# Which biaxial strain in the (001) plane gives Ca3PCl3 (Pm-3m) the minimum direct gap we want?

The goal is to find the biaxial strain in the (001) plane that brings the minimum direct gap of Ca3PCl3 (Pm-3m) to 1.50 eV, with a tolerance of 0.02 eV. Each run is a PBEsol calculation in FLEUR. Keep in mind that runs exist for -3, -1.5, 0, +1.5 and +3 % only.

At 0 %, the first calculation gives 1.66 eV. This value is above the target. With only one point, the direction is not yet clear, so we try -3 % next and get 1.46 eV. One of the runs at -3 % and 0 % is above the target and the other below, so we go to -1.5 % in between. The result is 1.57 eV. No setting reaches the target. The neighbouring settings -3 % and -1.5 % give results on either side of 1.50 eV, but neither is within the tolerance. The closest is -3 %, with 1.46 eV. A straight line between the two results reaches 1.50 eV at about -2.5 %.